# Pressure as a means to set the mean nearest-neighbour distance of LaCoO3 (cubic perovskite)

At which pressure does the mean nearest-neighbour distance of LaCoO3 (cubic perovskite) come to 2.048 Å, within 0.002 Å? This is answered with PBEsol in GPAW. The calculations cover only the settings 0, 2.5, 5 and 7.5 GPa.

Starting at 0 GPa, the value is 2.053 Å. So far the value is too high. It is known that pressure usually brings the atoms closer together. The search therefore moves to 2.5 GPa, which gives 2.045 Å. The search ends without a match. 0 GPa and 2.5 GPa are adjacent settings, and their results bracket 2.048 Å. Neither is close enough. 2.5 GPa comes closest, at 2.045 Å. Between the two, a straight line crosses 2.048 Å at about 1.6 GPa.